Which of 11 crystals of space group Pm-3m that contain sulfur reaches a density of 3.92 g/cm³, within 0.20 g/cm³, is settled by calculation. With PBE in VASP, the candidates are treated one at a time. What we know in advance is the mean atomic mass of each candidate, shown in the table below.

```
candidate  mean atomic mass (u)
SiS4                         31
CaS4                         34
Be3AgS4                      33
Na3VS                        30
Li3HS                        11
Ta3S4Br                      94
ZnS7                         36
MgBe3S                       17
Cs3HS                        86
ScS4                         35
Ta2S3                        92
```

The choice is guided by what earlier results show for crystals of space group Pm-3m that contain sulfur: a higher mean atomic mass usually comes with a higher density. First we calculate Na3VS, which gives 1.45 g/cm³. To bring the value up, we move to a higher mean atomic mass and take ZnS7, at 36 u. The calculation gives 3.57 g/cm³. The result lies below the target. We therefore turn to a crystal with a higher mean atomic mass, namely Cs3HS (86 u), and obtain 3.89 g/cm³. This crystal is therefore the one we were looking for.